## Which of the crystals that contain gallium has the effective hole mass we want

The task is to find, among 11 crystals that contain gallium, a crystal with an effective hole mass of 0.592 mₑ, to within 0.070 mₑ, calculating one candidate at a time with PW91 in GPAW 26.7.0. The geometries used here come from an earlier relaxation with PBEsol. Earlier calculations provide the minimum direct gap for all of the candidates, collected in this table:

| candidate | minimum direct gap (eV) |
|---|---|
| AlGaInAs3 (Imm2) | 0.50 |
| AlGa2As2P (I-4m2) | 1.35 |
| AlGa2N3 (P6_3mc) | 2.64 |
| Ga2O3 (P3_121) | 1.82 |
| GaB2P3 (I-4m2) | 0.60 |
| Al2GaInSbAs3 (Amm2) | 0.49 |
| AlGa2N3 (Imm2) | 2.59 |
| Ga3AsP2 (P3m1) | 1.26 |
| AlGaIn2O6 (R3) | 2.35 |
| GaAl3N4 (Cm) | 3.58 |
| Al4Ga4As5P3 (Pm) | 1.10 |

We lean on earlier results for crystals that contain gallium here, which show that those with a larger minimum direct gap mostly also have a larger effective hole mass. Our first pick is GaAl3N4. It comes out at 0.683 mₑ. The result is too high, so a crystal with a smaller minimum direct gap comes next: AlGa2N3 (P6_3mc), with a minimum direct gap of 2.64 eV. It gives 0.588 mₑ. That matches the target of 0.592 mₑ, so this is the crystal the search was after.